Calculations with PBE, run in VASP, are used to locate the strain along [0001] under uniaxial stress at which the volume per atom of Ta3Nb2VN6 (P-6) comes to 11.229 Å³, with a tolerance of 0.007 Å³. Calculations are available at -1, -0.5, 0, +0.5 and +1 % and at no other settings.

At 0 %, the starting point, the result is 11.215 Å³. The value so far is too low. Since stretching a crystal usually gives it more volume, the next setting is +1 %, which gives 11.285 Å³. With the target between the values at 0 % and +1 %, the next setting is +0.5 %, lying between these two. The result is 11.250 Å³. Although the results for the neighbouring settings 0 % and +0.5 % enclose the target of 11.229 Å³, both remain outside the tolerance. The best of them is 0 %, which gives 11.215 Å³. By linear interpolation the target would be reached at about +0.20 %.